At which pressure does the density of Ga5As3N2 (Imm2) come to 5.864 g/cm³, within 0.030 g/cm³? This is answered with r2SCAN in VASP. Runs are available only at 0, 3, 6 and 12 GPa.

At 0 GPa, the first run gives 5.684 g/cm³. The result so far is too low. Since pressure raises the density, the next setting is 6 GPa. It gives 6.017 g/cm³. A straight line through the last two runs reaches the target at about 3.2 GPa. The nearest setting available is 3 GPa. It gives 5.859 g/cm³. The result is close enough to the target. The search took three runs.